# Finding the right biaxial strain in the (0001) plane for the mean nearest-neighbour distance of Zr3N (R-3c)

For Zr3N (R-3c), we want a mean nearest-neighbour distance of 2.260 Å (within 0.001 Å) and ask which biaxial strain in the (0001) plane gives it. Calculations with r2SCAN in the unnamed code were used to find out. The runs were limited to -2.25, -1.5, -0.75 and 0 %, so no other settings were available to us.

The run at 0 % comes out at 2.265 Å. Our current value is too high. From physics we expect that stretching a crystal usually moves its atoms apart. Following that, we chose -1.5 %, and it gave 2.256 Å. A straight line through the last two runs reaches the target at about -0.83 %. The nearest setting we can use is -0.75 %, and it gives 2.260 Å. This is close enough to 2.260 Å, and we are done after three runs.